Looking among 11 crystals of three elements for a band gap of 1.1 eV within 0.2 eV. Band gap is calculated for one candidate at a time, with PBEsol in VASP. From earlier calculations, the candidates have the following volumes per atom.

```
candidate  structure  volume per atom (Å³)
Ga3AlN4       Cmc2_1                  11.1
ZnSiP2         I-42d                  18.7
HfSiO4      I4_1/amd                  10.7
Y2Ti2O7        Fd-3m                  11.5
Ti3RuO8         Cmmm                  10.4
Y3Te2Se        P-3m1                  26.4
KB3H8           Cmcm                   9.5
La2Y4O9         C2/m                  14.2
YAl3N4           P-1                  11.7
ZrPbI6         Fm-3m                  53.6
Mg2ZnO3        P-3m1                   9.5
```

Earlier results for crystals of three elements show that those with a larger volume per atom mostly have a smaller band gap. This guides the choice. The first candidate, Y3Te2Se, gives 0.0 eV. The result is too low, so ZnSiP2 follows, its volume per atom smaller at 18.7 Å³. Result 1.2 eV. It is within tolerance, so this is the crystal sought.